Using GPAW 26.7.0 with PBE0@PBE, we calculate the minimum direct gap of 13 crystals that contain silver one at a time, until one reaches 2.6 eV within 0.1 eV. Prior to these calculations, each structure was relaxed using PBE+D3(BJ).

For guidance, the known mean atomic mass of every candidate is listed here.

| candidate | structure | mean atomic mass (u) |
|---|---|---|
| Ag4I2BrCl | I4mm | 100.08 |
| Ag3AuI4 | P3m1 | 128.52 |
| YAgH4O4 | P2/m | 26.48 |
| InAgP2O6 | C2 | 38.06 |
| AgAsH4O4 | P2/m | 25.08 |
| Ag4I3Cl | P3m1 | 105.95 |
| LuAgH2F2 | R3m | 53.81 |
| AgAuI2 | P3m1 | 139.66 |
| AgAuICl | Pmm2 | 116.80 |
| AgSbH4O4 | P2/m | 29.77 |
| AgSbBr4 | P2/m | 91.54 |
| AgBiH4O4 | P2/m | 38.49 |
| AgAuBr2 | P3m1 | 116.16 |

The choice is guided by earlier results for crystals that contain silver: where the mean atomic mass is higher, the minimum direct gap is mostly smaller. We start with AgSbBr4, which gives 3.4 eV. The value lies above the target. Next is Ag3AuI4, whose mean atomic mass of 128.52 u is higher, and it gives 2.6 eV. After two runs, Ag3AuI4 gives 2.6 eV, which meets the target of 2.6 eV.